Exercise: at which pressure does the lattice parameter c of Sc2AlIn3N6 (P1) reach 6.4544 Å, within 0.0060 Å? We answer this with SevenNet-0 calculations in SevenNet. Consider only 0, 2.5, 5 and 7.5 GPa, since runs at any other setting are not possible here.

Start with 5 GPa. The result is 6.4874 Å. The value so far is too high. Since pressure usually shortens the lattice parameters, the next setting is 7.5 GPa. It gives 6.4527 Å. This meets the target of 6.4544 Å within the tolerance. The search ends after two runs.